Using MACE-MPA-0 in MACE 0.3.16, we calculate the volume per atom of 11 crystals that contain copper one by one until one reaches 13.9 Å³ within 0.3 Å³.

The mean atomic mass is available for all candidates:

| candidate | mean atomic mass (u) |
|---|---|
| Mg2ZnCuO4 (P4mm) | 30.19 |
| Cd2CuO3 (Immm) | 56.06 |
| CuRh2Se4 (spinel) | 83.61 |
| CoCu3 (P4/mmm) | 62.39 |
| CoCuSiGe (Pm) | 55.80 |
| Ti2CuAuSi4 (P-4m2) | 58.57 |
| Al7Cu4Ir (Pmmm) | 52.94 |
| AlNiCu3 (Cm) | 55.26 |
| GaCuTe2 (I-42d) | 97.12 |
| Ba2LuCu3O7 (Pmmm) | 57.87 |
| InCuAg2 (P3m1) | 98.53 |

Earlier results show that for crystals that contain copper the mean atomic mass and the volume per atom mostly rise together: a higher mean atomic mass, a larger volume per atom. The choice follows this rule. Starting with CuRh2Se4, we obtain a volume per atom of 20.2 Å³. Too high. We move to a lower mean atomic mass and take Ti2CuAuSi4 (58.57 u), which gives 14.5 Å³. Since the value is too high, we pick Cd2CuO3, whose mean atomic mass is lower at 56.06 u. The result is 12.6 Å³. The value falls short, so we choose a higher mean atomic mass. Ba2LuCu3O7, with 57.87 u, gives 13.5 Å³. With all four runs done, the search has not reached its target of 13.9 Å³. The mean atomic mass sought should fall between 57.87 u and 58.57 u, as the results and the search rule indicate, but the untried candidates all lie outside that range. The closest value, 13.5 Å³, belongs to Ba2LuCu3O7.